### The pressure at which AlAgSe2 (I-42d) reaches a desired volume per atom

At which pressure does the volume per atom of AlAgSe2 (I-42d) reach 24.02 Å³, within 0.04 Å³? Calculations with r2SCAN in the unnamed code answer this. We can compute the crystal only at 0, 0.5, 1, 1.5 and 2 GPa.

We start at 0 GPa and obtain 24.62 Å³.

The current value is too high. It is known that pressure lowers the volume per atom, so the search shifts to 0.5 GPa and finds 24.41 Å³.

A linear estimate from the last two results points to about 1.43 GPa. We run the closest setting, 1.5 GPa, and get 24.03 Å³.

That is within the tolerance, so the search stops here.

Here are all the runs, in the order they were made.

```
pressure (GPa)  volume per atom (Å³)
0                              24.62
0.5                            24.41
1.5                            24.03
```